**Which of the crystals of two elements has the wanted Fermi velocity**

One at a time, 13 crystals of two elements are calculated with LDA in Quantum ESPRESSO 7.5 until one has a Fermi velocity of 5.589 ×10⁵ m/s, within 0.200 ×10⁵ m/s. The structures used here were relaxed in advance at the PBE+D3(BJ) level.

The table lists the mean atomic mass of each candidate, which is already known.

| candidate | structure | mean atomic mass (u) |
|---|---|---|
| NbSe2 | R-3m | 84 |
| TaS2 | R3m | 82 |
| InSe | zinc blende | 97 |
| FeSe2 | CdI2 type | 71 |
| VTe2 | CdI2 type | 102 |
| PtTe | R-3m | 161 |
| TiS2 | CdI2 type | 37 |
| ScSe | wurtzite | 62 |
| VS2 | CdI2 type | 38 |
| PtTe2 | CdI2 type | 150 |
| WAs2 | I4/mmm | 111 |
| TaSe2 | R-3m | 113 |
| CoS | P4/nmm | 45 |

For crystals of two elements, earlier results link a higher mean atomic mass with a higher Fermi velocity in most cases. That trend steers the choice of candidate.

Starting with CoS, the result is 2.637 ×10⁵ m/s.

That is too low, so next comes a crystal with a higher mean atomic mass: WAs2, at 111 u. It gives 5.664 ×10⁵ m/s.

This is the crystal in question, and the search ends.